## The biaxial strain in its plane at which PtSn2Se5S (single layer) reaches a chosen minimum direct gap

The task is to find the biaxial strain in its plane at which the minimum direct gap of PtSn2Se5S (single layer) reaches 1.612 eV, within 0.006 eV. We answer it with r2SCAN calculations in VASP. The calculations use crystal structures that had already been relaxed with another method, PBEsol. Here the available settings are 0, +1.5, +3 and +4.5 %, and results exist for no others.

A first calculation at 0 % yields 1.511 eV. We started at one end of the available settings, and the value there is too low. Only the settings on the opposite side can help, so the next run uses +1.5 % and yields 1.569 eV.

Taking the last two runs as points on a straight line puts the target at roughly +2.6 %. Running at +3 %, as near to that as the settings allow, gives 1.608 eV. This meets the target of 1.612 eV within the tolerance, which ends the search.